## Tuning the strain normal to the plane of ZnS (P3m1) by biaxial strain in the (0001) plane

The biaxial strain in the (0001) plane is sought at which the strain normal to the plane of ZnS (P3m1) comes to -0.68 %, to within 0.10 %. Runs use PBE with VASP. The entries for this crystal cover -2.4, -1.2, +1.2 and +2.4 % and no other settings.

The first run, at -1.2 %, gives 0.72 %. The value so far is too high. Since a crystal that is stretched in a plane usually gets thinner across it, the next run uses +2.4 %, which gives -1.39 %.

A straight line through the last two runs reaches the target at about +1.2 %. The nearest available setting, +1.2 %, gives -0.72 %. With this run the target of -0.68 % is reached within the tolerance, after three runs in all.